## Bulk modulus of crystals that contain aluminium: search for a target value

Which of 10 crystals that contain aluminium has a bulk modulus of 51 GPa, within 4 GPa? Candidates were calculated one at a time with PET-OMat-S in UPET.

Each candidate's formation energy, known from previous calculations, is shown in the table below.

| candidate | formation energy (eV/atom) |
|---|---|
| Al2GaIn2As5 (Imm2) | −0.34 |
| TiAl2GaSb4 (P-4m2) | −0.02 |
| AlPt3 (Cu3Au type) | −0.70 |
| Al6NiPt3 (P3m1) | −0.89 |
| AlIn4BAs5P (Cm) | −0.11 |
| Al2GaInSb2As2 (Pm) | −0.22 |
| Y4AlGaSb6 (Pm) | −0.56 |
| Al2NiCu (Heusler) | −0.44 |
| Mn4Al8Co2CuAu (Fmmm) | −0.35 |
| AlGaSbP (Pmm2) | −0.27 |

The candidates were ordered using earlier results for crystals that contain aluminium: in those, a higher formation energy mostly meant a lower bulk modulus.

1. The calculation for AlPt3, taken first, gave 217 GPa.
2. Since the value exceeded the target, AlIn4BAs5P, with its higher formation energy of −0.11 eV/atom, was taken next, giving 58 GPa.
3. Drawing a straight line through the last two results gave a formation energy of about −0.08 eV/atom. TiAl2GaSb4, at −0.02 eV/atom, was closest among those left and gave 47 GPa.

This crystal met the target within the tolerance, so the search ended here.